Adjusting the biaxial strain in the (001) plane to set the density of TaNbV (Imma)

Using PBE in GPAW 26.7.0, we look for the biaxial strain in the (001) plane that gives TaNbV (Imma) a density of 10.707 g/cm³, within 0.010 g/cm³. Calculations are available only at the following settings: -2.25, -1.5, -0.75 and 0 %.

The search starts at 0 %, where the calculation gives 10.635 g/cm³.

It helps here to recall that stretching a crystal usually lowers its density. The value obtained so far is too low, so the next run uses -0.75 %, on the side this indicates, and yields 10.708 g/cm³. With this result inside the tolerance, the search is complete. It took two runs.